### Tuning the gap between filled and empty levels of SiSe2 (Ibam) by share of Si replaced by Sn

This entry tracks a search for the share of Si replaced by Sn that brings the gap between filled and empty levels of SiSe2 (Ibam) to 2.95 eV, within 0.02 eV, using HSE06+D3 calculations in VASP. Calculations are available only at the following settings: 0, 6.25, 10 and 25 %.

Starting from 6.25 %, the first result is 2.71 eV. Too low so far, and one point is not enough to choose a direction. The second run, at 0 %, gives 2.95 eV. That meets the target within the tolerance, which ends the search after two runs.